Finding the right share of Hf replaced by Ta for a target elastic constant C13 in HfB2 (P6/mmm)

My question here is simple: what share of Hf replaced by Ta brings the elastic constant C13 of HfB2 (P6/mmm) to 185 GPa, give or take 8 GPa? To find out, I ran PBEsol calculations in VASP 6.6.1. Only the following settings could be computed: 0, 25, 75 and 100 %.

I began with 100 %, which gives 215 GPa. At the edge of the available range, the first setting gives a value above the target. The search is thus restricted to one side. Setting 25 % is tried next and yields 160 GPa. The linear estimate from the last two runs is about 59 %. The nearest setting I can use is 75 %, which gives 201 GPa. No available setting meets the target of 185 GPa within the tolerance. It sits between the results for 25 % and 75 %, which are neighbours, and the nearer one is 75 % at 201 GPa. Interpolating linearly between the two puts the target at about 55 %.